## Pressure as a control parameter for the volume per atom of LaS (rock salt)

For LaS (rock salt), the pressure is sought at which the volume per atom comes to 24.8 Å³, with a tolerance of 0.1 Å³. Each run is a PET-MAD-S 1.6 calculation in UPET 0.3.1. Calculations are available only at 0, 1, 2 and 3 GPa.

The initial run is made at 0 GPa and gives 25.6 Å³. So far the value is too high. It is known that pressure lowers the volume per atom. The next run accordingly used 2 GPa and obtained 25.1 Å³. A straight line through the previous two results crosses the target at about 3.2 GPa. Taking the nearest available setting, 3 GPa, yields 24.8 Å³. The value falls within the tolerance, which ends the search after three runs.